This search runs through 11 crystals of space group R3m that contain phosphorus to find a formation energy of -0.4206 eV/atom, allowing 0.0200 eV/atom. Calculations with PET-OMAD-S+D3(BJ) in UPET are done for one crystal at a time.

The mean atomic mass of each candidate is already known and is listed below.

| candidate | mean atomic mass (u) |
|---|---|
| AlGaIn2P4 | 56 |
| Zn2PBr | 60 |
| GaBPN | 31 |
| Al4In3As4P3 | 60 |
| AlIn4Sb3P2 | 91 |
| AsPTe2Se | 88 |
| In2AsP | 84 |
| Al4InP5 | 38 |
| Ga3In2P5 | 59 |
| Ga5In2P7 | 57 |
| Ga5As4P | 68 |

Earlier results for crystals of space group R3m that contain phosphorus show that those with a higher mean atomic mass mostly have a higher formation energy. This guides the choice.

Starting with In2AsP, the result is -0.1341 eV/atom. Since the value is too high, the search moves to a lower mean atomic mass. AlGaIn2P4, with 56 u, gives -0.2681 eV/atom. The result exceeds the target. The next candidate should have a lower mean atomic mass, and Al4InP5, at 38 u, is chosen. It yields -0.4243 eV/atom. This crystal is the one sought, and the search ends.